## Strain along [100] under uniaxial stress as a control on the band gap of HgO (Pnma)

For HgO (Pnma), the goal is a band gap of 1.059 eV within 0.006 eV, and the strain along [100] under uniaxial stress that gives it is sought through rev-vdW-DF2 calculations in VASP. The available settings were limited to -1.5, -0.75, 0, +0.75 and +1.5 %.

The search begins at 0 %, with a result of 1.033 eV. The result lies below the target. To find out which way to move, the next run is made at -1.5 %, which gives 1.087 eV. According to a straight line through the two latest runs, the target should be met near -0.72 %. The nearest setting, -0.75 %, gives 1.060 eV. With this value inside the tolerance, the search stops after three runs.